### Selection of a crystal by mean nearest-neighbour distance from crystals of space group P-3m1

Calculations with r2SCAN+SOC in the unnamed code are made for one candidate at a time, to find which of 10 crystals of space group P-3m1 has a mean nearest-neighbour distance of 2.11 Å within 0.03 Å.

Known values of the mean atomic mass are given for all candidates in the following table.

```
candidate  mean atomic mass (u)
TaMo3N4                    65.6
In3Au2                    147.7
Ti4W5                     123.4
Cu2Sn3                     96.6
Ta2Nb4C3                   85.5
Ti3C2N                     30.3
WMo3N4                     66.0
VMo3N4                     49.4
ZrTa2C3                    81.5
Sc3Sb2S                    68.4
```

The choice is guided by earlier results for crystals of space group P-3m1, in which those with a higher mean atomic mass mostly have a larger mean nearest-neighbour distance.

A mean nearest-neighbour distance of 2.17 Å is obtained for the first candidate, TaMo3N4.

Too high a value is obtained, so the search moves to a lower mean atomic mass. For VMo3N4, with 49.4 u, the result is 2.13 Å.

This crystal matches the target of 2.11 Å, and the search is stopped.